**Finding the pressure that gives Al2AsP (P3m1) a chosen change in volume per atom**

The task is to find the pressure at which Al2AsP (P3m1) has a change in volume per atom of -1.919 %, to within 0.090 %. The calculations use PBE in VASP 6.6.1. Only the following settings are available for runs: 0.5, 1, 1.5 and 2 GPa.

Starting at 2 GPa, we find -2.510 %.

An initial calculation at the limit of the range gave a value below the target. Only settings in one direction are therefore left, and 1.5 GPa follows with -1.914 %.

That is within the tolerance, and the search is complete.